Let's find a crystal among 11 crystals that contain sulfur whose band gap is 1.78 eV, within 0.06 eV. We run GPAW with HSE06@PBE on one candidate at a time. The crystal structures were relaxed beforehand with PBE, and these calculations start from those structures.

The table below gives the mean atomic mass of each candidate, which we know in advance.

| candidate | mean atomic mass (u) |
|---|---|
| Zn6Te4SeS (C222) | 84.48 |
| ZnPb5Se2S4 (C2/m) | 115.63 |
| WSO6 (P4mm) | 38.99 |
| GaInS3 (R3c) | 56.14 |
| Ca2ZrHfS6 (R3) | 54.22 |
| TlPt2S3 (P-3m1) | 115.12 |
| Li3PSe2S2 (P-42_1m) | 34.23 |
| CdS (NiAs type) | 72.23 |
| Tl3AsS3 (R3m) | 112.03 |
| Ba2ZrHfS6 (P4/mmm) | 73.67 |
| Zn2BeTeS2 (Imm2) | 55.25 |

For crystals that contain sulfur, earlier results suggest that a higher mean atomic mass mostly goes with a smaller band gap. That tells us which candidate to try.

We begin with WSO6. The calculation gives 3.15 eV.

The result exceeds the target. The next choice, Zn6Te4SeS, has a higher mean atomic mass of 84.48 u and gives 1.77 eV.

That settles it: this is the crystal we were looking for, found after two runs.